### Screening of crystals that contain carbon for a target electron–phonon coupling constant

For 14 crystals that contain carbon, the electron–phonon coupling constant is computed one by one with r2SCAN using the unnamed plane-wave code, until a value of 0.643 within 0.020 is found. The table below lists the candidates together with their Drude plasma energy, as obtained in earlier calculations.

```
candidate,Drude plasma energy (eV)
WMoC2 (Pmm2),3.632
TaNbCN (Pmm2),4.590
Ta2NbCN2 (P3m1),3.993
TiVCN (P3m1),3.017
Hf2TaC3 (I4/mmm),5.711
TaSiC2 (R-3m),5.856
Zr2CN (P4/mmm),6.177
Hf2InC (R3m),3.986
TaNb2CN2 (P-6m2),3.968
Zr3C2 (R-3m),3.172
TaMoC2 (P-6m2),4.515
NbC (NiAs type),5.425
TiTaNbC3 (Imm2),6.421
Nb2SiC (P-6m2),3.061
```

The choice is guided by earlier results for crystals that contain carbon, in which the electron–phonon coupling constant is mostly larger where the Drude plasma energy is higher. For Hf2TaC3, the first candidate, an electron–phonon coupling constant of 0.498 is calculated. The value falls short of the target. Next, Zr2CN is chosen for its higher Drude plasma energy (6.177 eV), and 0.496 is obtained. With Zr2CN, the distance to the target increases, so the Drude plasma energy cannot be the only relevant quantity. The search is carried on. Since the result is too low, a higher Drude plasma energy is required. The candidate TiTaNbC3 (6.421 eV) gives 0.650. This crystal is accordingly taken as the one that was looked for, and no further crystals are examined.